Determination of the share of O replaced by S yielding a specified Poisson's ratio for CdO (rock salt)

For CdO (rock salt), the share of O replaced by S that brings the Poisson's ratio to 0.3317 within 0.0010 was sought through calculations with LDA in SIESTA 5.4.2. The settings available for the runs are limited to 0, 25, 50, 75 and 100 %.

The search was begun at 100 %, where 0.3135 was obtained.
Since the first run, at the outermost setting, gave too low a value, only one direction was left open. Accordingly, 75 % was examined next, and 0.3251 was obtained.
A straight line through the last two runs reaches the target at about 61 %. The nearest available setting, 50 %, gave 0.3315.
With this, the target was reached to within the tolerance after three runs in total.

All runs are summarized below in chronological order.

```
share replaced (%)  Poisson's ratio
100                          0.3135
75                           0.3251
50                           0.3315
```